The aim is to identify, among 12 crystals that contain gallium, one with a band gap of 0.83 eV within 0.10 eV. The candidates are calculated one after the other with PBEsol+D3(BJ) in SIESTA 5.4.2. Values of the formation energy are available from earlier calculations for all candidates and are summarised in the following table.

```
candidate	structure	formation energy (eV/atom)
AlGaInN3	Cm	-0.8722
Ga2SeS	Cm	-0.6574
Al3GaO6	R3	-2.9764
Ga2SeS	R3m	-0.6448
Ga3P2N	P3m1	-0.2853
LuAlGa2O6	Cm	-2.7073
AlGa3P2N2	Cmm2	-0.4695
AlGa6As5N2	Cm	-0.2996
Ga4Sb2AsP	Pm	-0.1671
AlGa3P4	P-43m	-0.3928
Ga7Sb4P3	Imm2	-0.1302
Ga2InP3	Imm2	-0.2742
```

The selection makes use of the observation, from earlier results for crystals that contain gallium, that a higher formation energy is mostly accompanied by a smaller band gap.

The calculation is first performed for AlGa3P4, yielding a band gap of 1.49 eV.

Since the value exceeds the target, a candidate with a higher formation energy is chosen, namely Ga7Sb4P3 (−0.1302 eV/atom). The calculation yields 0.19 eV.

From a straight line through the two most recent results, a formation energy of about −0.2595 eV/atom is expected to meet the target. The next candidate is Ga2InP3, whose formation energy of −0.2742 eV/atom comes closest, and the result is 1.43 eV.

A crystal with a higher formation energy is needed because the last value is too high. The choice falls on Ga4Sb2AsP (formation energy −0.1671 eV/atom), which gives 0.25 eV.

It is expected, on the evidence of the completed runs and of the search rule, that the wanted crystal has a formation energy between −0.2742 eV/atom and −0.1671 eV/atom. No untried candidate is found in this interval, so the search ends here. Of the crystals computed, Ga4Sb2AsP came closest, with 0.25 eV.